Target: a density of 4.721 g/cm³ for TiCrAlC (P3m1), within 0.008 g/cm³, to be reached by adjusting the strain along [0001] under uniaxial stress. Runs use PBEsol in Quantum ESPRESSO. Calculations are available at -3, -1.5, 0, +1.5 and +3 % and at no other settings.

At 0 % the result is 4.781 g/cm³. Current result too high, and stretching a crystal usually lowers its density, so the search moves to +1.5 %. Result: 4.740 g/cm³.

The last change moved toward the target without reaching it, so +3 % is next and gives 4.700 g/cm³. The target of 4.721 g/cm³ is bracketed by +1.5 % and +3 %, adjacent settings whose results both fall outside the tolerance. The nearer one is +1.5 % (4.740 g/cm³). By straight-line interpolation the target would be reached at about +2.2 %.

The runs, in the sequence they were carried out:

| strain (%) | density (g/cm³) |
|---|---|
| 0 | 4.781 |
| 1.5 | 4.740 |
| 3 | 4.700 |